I want to know at what biaxial strain in the (001) plane the volume per atom of TiWO4 (I-4m2) comes to 10.7 Å³, within 0.1 Å³, and I determine this from r2SCAN calculations run in VASP 6.6.1. Only the following settings can be run: -1.5, 0, +1.5 and +3 %.

The first run, at 0 %, gives 11.0 Å³.

The value so far is too high. Since stretching a crystal usually gives it more volume, I moved to −1.5 %, which gave 10.7 Å³. This value is acceptable, and I stopped the search.